This section looks for the biaxial strain in the (001) plane at which Si2GeC (Pm) has a density of 3.88 g/cm³. A deviation of 0.01 g/cm³ is allowed. The calculations use PBE in CP2K 2026.2. We were limited to runs at -2.25, -1.5, -0.75 and 0 %.

I started at 0 %. This gives 3.84 g/cm³.

So far the result is too low. Since stretching a crystal usually lowers its density, the next setting should be -0.75 %. The run with -0.75 % gives 3.89 g/cm³.

The target of 3.88 g/cm³ is met within the tolerance. The search took two runs.